Which of 12 crystals that contain silicon has a density of states near the Fermi level of 0.15 states/eV per atom, within 0.01 states/eV per atom? Candidates are calculated one after another with LAK in VASP 6.6.1. Structures relaxed beforehand with r2SCAN+rVV10 were used.

For each candidate, the known mean atomic mass is given in the following table.

| candidate | structure | mean atomic mass (u) |
|---|---|---|
| Si3GeC4 | Pmm2 | 26 |
| HfSi4Ge2C3 | Imm2 | 47 |
| SiPbC2 | Pmm2 | 65 |
| Si4Ge2SnC3 | Imm2 | 41 |
| ZrSi4Ge2C3 | Imm2 | 38 |
| Si4Ge2PbC3 | Imm2 | 50 |
| SiSnPbC | R3m | 92 |
| SiSn2C | R3m | 69 |
| SiGe2C | R3m | 46 |
| SiSnTe | P4/nmm | 91 |
| TaSiC2 | Pmm2 | 58 |
| ZnSiN2 | P-6m2 | 30 |

Among crystals that contain silicon, a higher mean atomic mass has mostly been found together with a higher density of states near the Fermi level in earlier calculations, and the search is guided accordingly.

1. SiSn2C is calculated first, giving 0.40 states/eV per atom.
2. Since the value is too high, Si3GeC4 is calculated next for its lower mean atomic mass of 26 u. The result is 0.15 states/eV per atom.

The crystal sought is thus identified after two runs.